Here the minimum direct gap of Mg2Zn2SeS3 (P3m1) should come out at 1.631 eV, within 0.020 eV. The unknown is the biaxial strain in the (10-10) plane. We search for it with PBEsol runs in Quantum ESPRESSO. The available settings are 0, +0.8, +1.6 and +2.4 %. No others can be run.

To begin, we take +1.6 %. This yields 1.739 eV. That is too high. One run cannot show which way to go, so we try a second setting, at +0.8 %. It gives 1.846 eV. From the last two runs, a linear estimate gives roughly +2.41 %. The closest setting we can use is +2.4 %. There the value is 1.633 eV. That is close enough to 1.631 eV. The search stops after three runs.